Picking a crystal from crystals that contain yttrium to match a set effective hole mass

I search 13 crystals that contain yttrium for an effective hole mass of 2.249 mₑ, allowing 0.090 mₑ. One candidate at a time, I compute the effective hole mass with mBJ in VASP 6.6.1. The geometries come from a prior relaxation with PBEsol. The table below shows the band gap for every candidate, taken from earlier calculations.

| candidate | band gap (eV) |
|---|---|
| YSc2AlN4 (P2/m) | 1.2 |
| YTaO4 (P2/c) | 5.2 |
| Y5ScTa2O14 (C2/m) | 4.5 |
| YAlN2 (P-4m2) | 2.1 |
| YAl2InN4 (P3m1) | 2.4 |
| YScBi2O6 (R3) | 3.3 |
| YSc2Al3N6 (P2/m) | 1.7 |
| LuY5Ta2O14 (C2/m) | 4.5 |
| YScIn2O6 (R3) | 4.7 |
| YNbO4 (Cmmm) | 3.2 |
| LuYO3 (P-3m1) | 5.9 |
| YScGaN3 (Imm2) | 1.9 |
| YClO (P4/nmm) | 6.2 |

Earlier results for crystals that contain yttrium show that those with a larger band gap mostly have a larger effective hole mass. I use this to choose the next candidate.

The first candidate is YScGaN3. Its effective hole mass is 0.591 mₑ. The value is too low, so the next candidate is YTaO4, with a larger band gap of 5.2 eV. It yields 2.250 mₑ. This is the crystal I was looking for, found after two runs.